## Reaching a set lattice parameter a in NbNiSi4 (F222) by varying the pressure

Goal: find the pressure at which NbNiSi4 (F222) has a lattice parameter a of 4.5467 Å (±0.0030 Å). All runs used PET-MAD-S 1.6 in UPET 0.3.1. Runs are only available at 0, 2, 4, 6 and 8 GPa.

I started at 0 GPa and got 4.5890 Å.
So far the result is too high. Because pressure usually shortens the lattice parameters, the setting moves to 4 GPa, which gives 4.5587 Å.
The last two runs, joined by a straight line, put the target near 5.6 GPa. The closest available, 6 GPa, gives 4.5451 Å.
That is within the tolerance, so the search stops here.